The band gap of Ta2O5 (Pbam) as a function of share of Ta replaced by Nb

Calculations with LDA in GPAW 26.7.0 were used to determine the share of Ta replaced by Nb for which Ta2O5 (Pbam) reaches a band gap of 2.63 eV, within 0.02 eV. We took structures that had already been relaxed with r2SCAN. The available runs are restricted to 0, 25, 50, 75 and 100 %, and intermediate settings were not computed.

Starting at 50 %, we obtain 2.69 eV. This is too high, and since one run does not show which way to go, we made a second run at 75 %, which gives 2.62 eV. With this the target of 2.63 eV is met within the tolerance, and the search is complete. By interpolation between the runs, 2.63 eV itself corresponds to about 71.4 %.